Among 12 crystals of space group P-62m, a crystal with a density of 6.88 g/cm³, within 0.40 g/cm³, is sought. Each candidate is calculated in turn with PBEsol using VASP 6.6.1. The table below gives the known mean atomic mass of each candidate.

| candidate | mean atomic mass (u) |
|---|---|
| CsO | 74.5 |
| Au6Si2C | 138.9 |
| Nb2RuN3 | 54.8 |
| ZrO | 53.6 |
| Zr6AlCoSb | 83.9 |
| ScPdSi | 59.8 |
| Pd2Si | 80.3 |
| Hf6Ga2Re | 155.2 |
| Co3W3SiGe2 | 100.2 |
| Cs6YSc2As3Se3 | 95.9 |
| LiMg10Pb | 38.1 |
| MnCuP | 49.8 |

In earlier results for crystals of space group P-62m, the density is mostly higher when the mean atomic mass is higher. This relation is used to select the next candidate.

The calculation for Pd2Si, chosen first, gives a density of 9.61 g/cm³.

The result is too high. The next candidate, ZrO, has a lower mean atomic mass (53.6 u) and gives 7.06 g/cm³.

The result agrees with the target of 6.88 g/cm³ within the tolerance. The search ends with this crystal.